Using PET-OMAD-S in UPET, we look for the biaxial strain in the (010) plane that gives Si3Ge3SnC (Cm) a density of 4.61 g/cm³, within 0.01 g/cm³. We are restricted to the settings -1.5, -0.75, 0, +0.75 and +1.5 %, since these are the only ones for which calculations can be run.

At 0 %, the starting point, the result is 4.65 g/cm³. The value so far is too high. Since stretching a crystal usually lowers its density, the next setting lies on the side that corrects this, and it is +0.75 %. It gives 4.61 g/cm³. The result meets the target of 4.61 g/cm³ within the tolerance, which ends the search after two runs.